Calculations with r2SCAN in VASP 6.6.1 are used to find the pressure at which the lattice parameter b of In2Ag2Au3Sn3 (Pm) comes to 4.03 Å, within 0.01 Å. The available runs cover 0, 1.5, 3 and 6 GPa and nothing in between.

A first run at 0 GPa returns 4.11 Å. It is known that pressure usually shortens the lattice parameters. With the current value too high, the search moves to 1.5 GPa and obtains 4.05 Å. Since the last step helped but fell short, the next run is at 3 GPa, further in the same direction. It returns 4.00 Å. The result for 1.5 GPa and the result for 3 GPa lie on either side of 4.03 Å, and these two settings are neighbours, so nothing in between is available. Neither value is within the tolerance. The closest is 4.05 Å, obtained with 1.5 GPa, and a straight line between the two results reaches the target at about 2.1 GPa.

The following table collects each run described so far, from first to last.

```
pressure (GPa)	b (Å)
0	4.11
1.5	4.05
3	4.00
```